The goal is a formation energy of -0.7341 eV/atom, within 0.0600 eV/atom, among 12 crystals that contain boron. The candidates are calculated one by one with LDA in CP2K 2026.2.

For each candidate, the volume per atom is known from earlier work, and the table below summarises it.

```
candidate          volume per atom (Å³)
AlB2P3 (Fmm2)                     18.17
B2SbN3 (P6_3/mcm)                 10.55
Ga2BP3 (P3m1)                     16.85
BSb (P4/nmm)                      17.43
AlBN2 (Pmn2_1)                     7.79
Ga2BAs3 (P3m1)                    19.17
Al2B3PN4 (Cm)                     10.71
B5Sb2P3 (R3m)                     13.71
ZnHgSi2B4C2 (Pm)                  12.57
AlGaB2P4 (P-42m)                  15.27
B5P3N2 (R3m)                       9.11
AlB5As6 (Amm2)                    18.60
```

Among crystals that contain boron, a larger volume per atom has mostly gone together with a higher formation energy in earlier results. We use this to choose the next candidate.

1. The search begins with AlB5As6, at 0.4996 eV/atom.
2. That is too high, so a crystal with a smaller volume per atom is next: Al2B3PN4, whose volume per atom is 10.71 Å³. It gives -0.9385 eV/atom.
3. From a straight line through the previous two points, the target should correspond to a volume per atom near 11.83 Å³. ZnHgSi2B4C2, with 12.57 Å³, is the closest candidate left and comes out at 0.4562 eV/atom.

The search is closed without a match. In the course of three runs, the computed results and the search rule together indicated that the crystal we want should have a volume per atom between 10.71 Å³ and 12.57 Å³, yet none of the candidates still left to try has a volume per atom in that span. The closest we came was with Al2B3PN4, at -0.9385 eV/atom.